Finding the pressure at which CsCuCl3 (P6_3/mmc) reaches a target lattice parameter c

At what pressure is the lattice parameter c of CsCuCl3 (P6_3/mmc) equal to 5.88 Å, within 0.01 Å? We answer with SevenNet-0 runs in SevenNet. Runs are possible only at 0, 1, 2 and 3 GPa.

The first run, at 1 GPa, gives 5.95 Å.

Because pressure usually shortens the lattice parameters, a result that is too high calls for 2 GPa next. It gives 5.88 Å.

This is within the tolerance, and the search stops here, after two runs.